# Adjustment of pressure to reach a chosen lattice parameter c for NbSbCl8 (C2/m)

This section determines the pressure at which the lattice parameter c of NbSbCl8 (C2/m) reaches 10.601 Å, within 0.020 Å. The answer is obtained from vdW-DF-cx calculations in SIESTA. The available runs are restricted to the settings 0, 0.5, 1 and 2 GPa.

The search starts at 0 GPa, where the result is 10.805 Å. It is known that pressure usually shortens the lattice parameters. With the present value too high, the appropriate next setting is 0.5 GPa, and it gives 10.684 Å.

A straight line through the last two runs reaches the target at about 0.84 GPa. The nearest available setting is 1 GPa, which gives 10.613 Å. This meets the target within the tolerance, and the search is concluded.